We search 10 crystals of space group R-3m that contain oxygen for an entropy at 298 K of 19.7 J/(K·mol of atoms) within 0.5 J/(K·mol of atoms), computing one candidate at a time with PBEsol in Quantum ESPRESSO 7.5.

You start from the known mean atomic masses of the candidates, listed below.

```
candidate  mean atomic mass (u)
SrHgO2                    80.05
RbTlO2                    80.46
LiGaO2                    27.17
KTlO2                     68.87
CuScO2                    35.12
GaCuO2                    41.32
NaTlO2                    64.84
KScO2                     29.01
InAgO2                    63.67
MgZnO2                    30.42
```

Past results for crystals of space group R-3m that contain oxygen guide the search. In these crystals a higher mean atomic mass mostly means a higher entropy at 298 K. First you compute KTlO2 and get 28.5 J/(K·mol of atoms). The value is too high. Next is CuScO2, whose mean atomic mass of 35.12 u is lower, and the result is 22.0 J/(K·mol of atoms). That is too high, so the next candidate has a lower mean atomic mass: LiGaO2, with 27.17 u. It gives 16.4 J/(K·mol of atoms). A straight line through the two latest results reaches the target at a mean atomic mass of about 31.85 u. The best match left is MgZnO2 (30.42 u), and it yields 18.6 J/(K·mol of atoms). After four runs, the search stops. The results and the search rule put the mean atomic mass of the wanted crystal between 30.42 u and 35.12 u. No untried candidate falls in this window, so the search returns no crystal. Of all results, MgZnO2 comes closest, with 18.6 J/(K·mol of atoms).